# Picking a crystal by its ionisation energy from films that contain selenium

The task: among 10 films that contain selenium, find one with an ionisation energy of 5.6 eV, within 0.1 eV. Each candidate takes an rSCAN calculation in VASP, run one after another. The structures used here come from an earlier relaxation with r2SCAN, a different method. The table below lists the band gap of every candidate, taken from earlier calculations.

```
candidate	crystal structure	film	band gap (eV)
BeCd4Te3Se2(010)	Cm	8.7 Å	1.972
ZnCu2GeSe2S2(110)	Pmn2_1	10.0 Å	1.262
KHgSe(001)	C2/m	7.2 Å	1.157
Zn3TeSeS(100)	Imm2	8.1 Å	1.976
Mg5Te3Se2(100)	C2/m	18.3 Å	1.619
MgSe(110)	zinc blende	6.3 Å	3.083
BeSe(110)	zinc blende	9.2 Å	2.714
Sc2Ge2Te4Se(010)	Cm	11.5 Å	1.322
CdPbSe2(10-10)	P6_3mc	11.0 Å	1.662
Mg3Se2S(11-20)	P3m1	8.3 Å	3.432
```

We can use a trend from earlier results: in films that contain selenium, a larger band gap usually comes with a higher ionisation energy.

Candidate one is BeSe(110), and its ionisation energy is 6.3 eV.

The result is above the target, so we move to a smaller band gap. The crystal BeCd4Te3Se2(010), at 1.972 eV, gives 5.8 eV.

Fitting a straight line to the last two points suggests a band gap of about 1.675 eV. The candidate closest to that is CdPbSe2(10-10) (1.662 eV): 5.6 eV.

This is the crystal we were looking for.